We ask at which biaxial strain in the (100) plane the volume per atom of Nb5O12 (C2) reaches 16.900 Å³, within 0.030 Å³, and answer with PBE calculations in the unnamed plane-wave code. Runs are available at -0.8, 0, +0.8 and +1.6 % and at no other setting.

Our first run uses 0 % and returns 16.949 Å³. With the value too high, the study turns to the side that the physics favours, because stretching a crystal usually gives it more volume. It runs -0.8 % and obtains 16.812 Å³. Between -0.8 % and 0 %, two adjacent settings, the result passes through 16.900 Å³. Neither setting comes within the tolerance, and the search ends here. 0 % lies closest with 16.949 Å³. A straight line through both results meets the target at about -0.29 %.